Target: an in-plane stress of -2.874 GPa for Ba2TiSnO6 (P4/mmm), within 0.500 GPa. Setting varied: biaxial strain in the (001) plane. Method: r2SCAN in the unnamed code. The data set covers -1.6, -0.8, +0.8 and +1.6 % and no other settings.

At +1.6 %, the first run gives 4.953 GPa. The last value was too high. It is known that more stretching needs more tensile stress. The next run therefore uses -0.8 %, and the result is -2.808 GPa. That is within the tolerance. In total the search took two runs.